For KCdSb (P4/nmm), the question was at which biaxial strain in the (001) plane its mean nearest-neighbour distance would equal 3.149 Å, to within 0.002 Å. Runs with r2SCAN in VASP were made to answer it. The calculations were restricted to the settings -3, -2, -1 and 0 %, and no other values were accessible.

The first value obtained, at -3 %, was 3.134 Å.

Because stretching a crystal usually moves its atoms apart, and the value obtained so far was too low, the appropriate next setting was -2 %. It gave 3.149 Å.

The search was therefore finished, having reached 3.149 Å within the tolerance.